We search 11 crystals of space group P2_1/c for a minimum direct gap of 3.27 eV, within 0.10 eV, with one r2SCAN calculation in the unnamed code per candidate. The formation energy of each candidate, known from earlier calculations, is listed below.

\begin{tabular}{lr}
\hline
candidate & formation energy (eV/atom) \\
\hline
ZrSiO4 & -3.14 \\
ZrO2 & -3.75 \\
TiGeO4 & -2.53 \\
MgSiO3 & -3.07 \\
ZrHfO4 & -3.72 \\
HfGeO4 & -2.71 \\
RhP2 & -0.74 \\
ZrTiO4 & -3.48 \\
CdP4 & -0.14 \\
IrSnSe & -0.46 \\
TaIrO4 & -1.94 \\
\hline
\end{tabular}

Among crystals of space group P2_1/c, a higher formation energy has mostly gone with a smaller minimum direct gap in earlier results. The choice is guided by this. For the first candidate, ZrHfO4, the minimum direct gap is 4.28 eV. Too high. The next candidate has a higher formation energy: MgSiO3, at -3.07 eV/atom, gives 5.64 eV. Contrary to the rule of thumb, the result moved away from the target with MgSiO3. Factors other than the formation energy play a role, and we go on. Being too high, the result calls for a higher formation energy. RhP2, with -0.74 eV/atom, gives 0.84 eV. A linear estimate from the last two results places the target at a formation energy of about -1.92 eV/atom. The closest remaining candidate is TaIrO4, at -1.94 eV/atom, which gives 1.08 eV. A lower formation energy should raise the result, so HfGeO4 (-2.71 eV/atom) is calculated next, giving 3.33 eV. It is thus the crystal sought, identified after five runs.